Which share of Sn replaced by Ge gives ScAuSn (half-Heusler) a band gap of 0.43 eV, within 0.01 eV? Calculations with SCAN in VASP 6.6.1 settle this. The workflow accepts only 0, 25, 50, 75 and 100 % as settings, so the answer has to come from this list.

Starting at 0 %, we obtain 0.36 eV.

Our first run sits at an extreme setting, and its value comes out too low. Only settings on one side remain, so we try 25 % next, which gives 0.39 eV.

From the last two runs, a linear estimate gives about 58 %. The nearest setting we can use is 50 %, and it gives 0.43 eV.

That is within the tolerance, so no further runs are needed.